The aim here is to find the biaxial strain in the (001) plane at which HfN (zinc blende) has a density of 11.26 g/cm³, within 0.03 g/cm³. The density was calculated with PBEsol in VASP. Only the settings -2.4, -1.2, 0, +1.2 and +2.4 % are accessible in these calculations.

The search begins at 0 %, with a result of 11.14 g/cm³. Our value is too low. We know that stretching a crystal usually lowers its density, so the next setting to try is -1.2 %, and it yields 11.27 g/cm³. With this, the target of 11.26 g/cm³ is met within the tolerance, and the search is finished after two runs. By interpolation between the runs, the exact value of 11.26 g/cm³ corresponds to about -1.11 %.